This page records a search among 13 crystals of space group I-4m2 for a band gap of 4.6 eV (tolerance 0.2 eV). Each candidate was calculated individually with LAK as implemented in VASP. The crystal structures used here had previously been relaxed with LDA. The known mean atomic masses of the candidates are as follows.

| candidate | mean atomic mass (u) |
|---|---|
| LuTaSi2O8 | 45.01 |
| LiLaP2O7 | 29.07 |
| LiLaBi2O7 | 61.44 |
| GaIn2As3 | 87.35 |
| YTaSi2O8 | 37.83 |
| LiLaSb2O7 | 45.58 |
| TaAlSi2O8 | 32.67 |
| ScTaSi2O8 | 34.17 |
| Al2InSb2As | 81.20 |
| LaGa3Au | 109.01 |
| LaGa3Cu | 82.33 |
| LiLaNb2O7 | 40.33 |
| TaNbB2O8 | 35.29 |

For crystals of space group I-4m2, earlier results indicate that the band gap is mostly smaller where the mean atomic mass is higher. The choice of candidates follows this tendency.

For LiLaNb2O7, the first candidate, the calculated band gap is 2.3 eV.

As the result falls short of the target, the search moves to a lower mean atomic mass. The next candidate, TaAlSi2O8 (32.67 u), yields 4.8 eV.

The result falls within the tolerance, so this crystal is the one that was looked for, and the search ends after two runs.